Among 11 iodine-doped crystals that contain selenium, one with a change in volume per atom of 0.80 % within 0.08 % is the goal. We compute the change in volume per atom candidate by candidate with PBE in GPAW. The table below collects the distance to the site's neighbours of every candidate, taken from earlier calculations.

| candidate | crystal structure | defect | mean distance to neighbours (Å) |
|---|---|---|---|
| Zn2TeSe | P-4m2 | I-doped, cell of 32 atoms | 2.882 |
| Cd6Te2SeS3 | P3m1 | I-doped, cell of 36 atoms | 3.075 |
| Zn3CdSe4 | Pmm2 | I-doped, +1.2% biaxial strain in the (100) plane, cell of 32 atoms | 2.889 |
| Pb2SeS | R-3m | I-doped, cell of 28 atoms | 3.349 |
| Te2Se | C2 | I-doped, cell of 27 atoms | 3.225 |
| GeSnTeSe | R3m | I-doped, cell of 28 atoms | 3.127 |
| Li2Se | antifluorite | I-doped, cell of 48 atoms | 2.926 |
| ZnSe | I-4m2 | I-doped, −1% biaxial strain in the (001) plane, cell of 32 atoms | 2.829 |
| MgZn2SeS2 | P3m1 | I-doped, +1.5% biaxial strain in the (0001) plane, cell of 24 atoms | 2.848 |
| ZnCdSe2 | P3m1 | I-doped, cell of 36 atoms | 2.961 |
| Pd2Te2SeS | Pm | I-doped, cell of 24 atoms | 2.795 |

Earlier results indicate that, within iodine-doped crystals that contain selenium, the change in volume per atom is mostly smaller where the distance to the site's neighbours is larger. This trend guides the selection.

A calculation for I-doped ZnCdSe2, the first candidate, yields 2.66 %.

That is too high, so the next candidate has a larger distance to the site's neighbours: I-doped Te2Se, at 3.225 Å. It gives -1.06 %.

The last two results, joined by a straight line, reach the target at a distance to the site's neighbours of about 3.093 Å. Next comes I-doped Cd6Te2SeS3, the closest left at 3.075 Å, which gives 1.39 %.

A linear estimate calls for a distance to the site's neighbours of about 3.111 Å. The nearest candidate still untried is I-doped GeSnTeSe, at 3.127 Å, and its result is 0.77 %.

The search therefore ends with this crystal, after four runs.